We searched 14 crystals that contain platinum for a bulk modulus of 143.2 GPa within 5.0 GPa, running SevenNet-l3i5 in SevenNet 0.13.0 on one candidate at a time.

The volume per atom of each candidate was known from earlier calculations:

```
candidate,volume per atom (Å³)
MnFeNi3Pt3 (P4mm),13.21
MnFeCoPt (Pmmm),12.54
LuZrAu2Pt2 (Cm),19.10
FeNiPt2 (P-6m2),13.57
Ti2CoCu2Pt2Ru (Pmmm),13.81
MnPtSb (half-Heusler),20.18
NiPt2Sn (P4/mmm),15.67
Ta3Nb3AlPt (R3),17.64
Mn3Pt (Cu3Au type),12.38
Mn2Ni5Pt (P4/mmm),12.03
CoPt (WC type),13.71
Fe2Pd3Pt3 (Fmm2),14.68
CoNiPt2Si8 (R3m),14.47
V2NiPt5Si8 (Pm),14.42
```

For crystals that contain platinum, a larger volume per atom had mostly come with a lower bulk modulus in earlier results, so the search followed that trend. The bulk modulus of NiPt2Sn, the first candidate, was 180.9 GPa. The value exceeded the target, so we moved to a larger volume per atom and took Ta3Nb3AlPt (17.64 Å³), which gave 192.3 GPa. The result for Ta3Nb3AlPt moved away from the target, against the rule of thumb, so the volume per atom was not all that counted. The search went on. To bring the value down, we picked MnPtSb, with a larger volume per atom of 20.18 Å³, and obtained 107.9 GPa. A straight line through the last two results put the target at a volume per atom of about 19.12 Å³. Of those left, LuZrAu2Pt2 came nearest, at 19.10 Å³, and gave 142.4 GPa. This was the crystal being looked for, and the search ended there.